Here is how I found the biaxial strain in the (001) plane at which Cs2TlBiBr6 (Fm-3m) has a volume per atom of 43.120 Å³, to within 0.080 Å³. All runs were done with PBE in VASP 6.6.1. I should add that I can only run the calculations at -2.25, -1.5, -0.75 and 0 % and at nothing in between.

To begin with I tried -2.25 %, which gave 42.557 Å³. Since the value was too low and stretching a crystal usually gives it more volume, the sensible next step was -1.5 %. It gave 43.113 Å³. Since this lies within the tolerance, the search was complete after two runs.